Task: find the strain along [010] under uniaxial stress at which the mean nearest-neighbour distance of Cs5Br2Cl3 (Cmmm) reaches 3.5640 Å, within 0.0009 Å. Calculations with PBEsol in VASP. Runs are available only at -1, 0, +1 and +2 %.

Run 1, at -1 %: 3.5443 Å. The result is too low, and stretching a crystal usually moves its atoms apart. That points to +1 %, which was run next and gives 3.5636 Å. That meets the tolerance. No further runs needed.